ZnTe (zinc blende): finding the share of Te replaced by S that gives the wanted linear thermal expansion coefficient at 300 K

We want the linear thermal expansion coefficient at 300 K of ZnTe (zinc blende) to be 7.39 ×10⁻⁶/K, give or take 0.08 ×10⁻⁶/K. The setting we change is the share of Te replaced by S. Each run is a PBEsol calculation in VASP 6.6.1. Pick from 0, 25, 50, 75 and 100 %. Those are the only settings we can run.

We start at 0 %. The result is 8.22 ×10⁻⁶/K. The first run sat at one end of the settings, and the value was too high. There is nowhere to go but the other way. So the next run uses 25 %, which gives 8.20 ×10⁻⁶/K. The value moved toward the target, but not all the way. The next setting is 50 %, further on. There we get 7.92 ×10⁻⁶/K. A straight line through the last two points meets the target at roughly 97 %. So we try 100 % next. The result is 6.68 ×10⁻⁶/K. Draw a straight line through the last two results. It hits the target near 71 %. We run at 75 %, the closest setting we have, and get 7.38 ×10⁻⁶/K. Good, that is within the tolerance. No more runs are needed.